How I found the biaxial strain in the (11-20) plane for a chosen volume per atom in Ge (P6_3/mmc)

I searched for the biaxial strain in the (11-20) plane at which the volume per atom of Ge (P6_3/mmc) comes to 24.4 Å³, with a tolerance of 0.1 Å³, running PET-OMAD-S in UPET 0.3.1. Keep in mind that I can only compute at 0, +1.5, +3 and +4.5 %.

At 0 % the first calculation gives 22.8 Å³.

The current value is too low. I went to +3 % because stretching a crystal usually gives it more volume, and that run returned 23.9 Å³.

Linearly, the last two runs point to about +4.4 %. I used +4.5 %, the nearest available setting, which comes out at 24.4 Å³.

That meets the target within the tolerance, after three runs.